The question is which pressure gives Mg4CBr4 (I4/mmm) a minimum direct gap of 0.977 eV, allowing 0.020 eV. It is settled by PBEsol calculations in FLEUR MaX-R8.1. Structural relaxation preceded these calculations and was done with r2SCAN. The data cover the settings 0, 1.5, 3 and 6 GPa and no others.

A first calculation at 0 GPa returns 0.903 eV. Too low a value at the very first setting, which lies at one end of the range, leaves settings on one side only. Of these, 3 GPa is tried next and gives 1.064 eV.

On a straight line through the previous two results the target falls at about 1.4 GPa. Running at 1.5 GPa, the nearest setting, gives 0.986 eV. The search is complete after three runs, since the result lies within the tolerance.